r2SCAN calculations in GPAW, one candidate at a time, are used to find which of 10 sheets that contain antimony reaches an ionisation energy of 6.30 eV within 0.06 eV.

Previously calculated band gaps of the candidates are given below.

```
candidate     band gap (eV)
In2Sb4Te3Se6           0.44
Bi2Sb4Te3Se6           0.95
SbAsO4                 4.31
SbI3                   2.46
BiSbTeSe2              1.11
NaSbBr4                2.24
Sb2AsPSe8              0.75
AgSbBr4                1.74
SbAsI6                 2.29
SbPO4                  5.04
```

Guided by earlier results, in which sheets that contain antimony with a larger band gap mostly show a higher ionisation energy, the search proceeds accordingly.

For NaSbBr4, the first candidate, the ionisation energy is 6.96 eV.

Since the value lies above the target, we turn to Sb2AsPSe8, whose band gap is smaller at 0.75 eV. It gives 5.48 eV.

Linear estimation suggests a band gap of about 1.58 eV. Among those left, AgSbBr4 (1.74 eV) is closest, with a result of 6.33 eV.

With this result, the crystal matching 6.30 eV is found.